The task is to find, among 14 crystals of space group R-3m, a crystal whose longitudinal speed of sound is 6.31 km/s to within 0.10 km/s. The longitudinal speed of sound is computed with MACE-MPA-0 in MACE 0.3.16, one crystal after another. As a guide we use the mean atomic mass, known for all candidates and listed below.

\begin{tabular}{lr}
\hline
candidate & mean atomic mass (u) \\
\hline
Cu3AuO2 & 69.93 \\
Hf2Ta3N5 & 96.99 \\
LiAg7O4 & 68.84 \\
GaInN2 & 53.14 \\
AlAuO2 & 63.99 \\
MnCdS2 & 57.87 \\
Al2NiAg & 55.13 \\
Li6ZnCd & 27.43 \\
V5CN4 & 32.27 \\
CoNiGe4 & 68.02 \\
AlIn3N4 & 53.43 \\
HfVO4 & 48.90 \\
CoNi2IrSi8 & 49.43 \\
TiTaN2 & 64.21 \\
\hline
\end{tabular}

For crystals of space group R-3m, earlier results suggest a simple rule: a higher mean atomic mass usually means a lower longitudinal speed of sound. We let this rule steer the search. For CoNiGe4, the first crystal we calculate, the longitudinal speed of sound is 4.95 km/s. The result is below target, so GaInN2, with a lower mean atomic mass of 53.14 u, is next. It gives 6.27 km/s. The search ends here, since this is the crystal we wanted.